# Tuning the maximum atomic spin moment of Na2Mn2SbAs (P4mm) by biaxial strain in the (001) plane

The aim is to find the biaxial strain in the (001) plane at which the maximum atomic spin moment of Na2Mn2SbAs (P4mm) reaches 3.402 μB, within 0.006 μB. This is determined with PBEsol calculations in VASP. Runs are available at -2.25, -1.5, -0.75 and 0 % and at no intermediate or further settings.

Starting at -1.5 %, the calculated value is 3.387 μB.

The value is below the target, and the direction of change is not yet known, so a second run is done at -0.75 %, giving 3.416 μB.

No available setting meets the target. The neighbouring settings -1.5 % and -0.75 % give results on either side of 3.402 μB, both outside the tolerance. -0.75 % comes closest with 3.416 μB, and linear interpolation places the target at about -1.11 %.